Suppose we need the uniaxial stress of Zn4TeSe2S (Cm) to be -1.0 GPa, within 0.2 GPa. We find the strain along [010] under uniaxial stress that achieves this by calculating with PBEsol in Quantum ESPRESSO 7.5 at one setting after another. Runs were not possible at arbitrary settings. We could use -2.4, -1.2, +1.2 and +2.4 % and no others.

At -2.4 %, the starting point, the calculation yields -2.0 GPa. The result so far is too low. Since more stretching needs more tensile stress, the next setting should lie on the side that corrects this, so we ran +1.2 %, which gave 1.0 GPa.

A straight line through the last two runs reaches the target at about -1.2 %. The nearest available setting is -1.2 %, which gives -1.0 GPa. The value is within the tolerance, which completes the search after three runs.